The aim is to find the strain along [010] under uniaxial stress at which Si5Ge (C2/m) has a uniaxial stress of 2.73 GPa within 0.30 GPa, using Tersoff calculations in LAMMPS. Runs are available only at -2, -1, +1 and +2 %.

We begin at +1 % and obtain 1.42 GPa. The last result is too low. Given that more stretching needs more tensile stress, the search continues with +2 %. The result there is 2.83 GPa.

The search is complete after two runs, since this value is within the tolerance. Linear interpolation between the runs places the exact value of 2.73 GPa at about +1.93 %.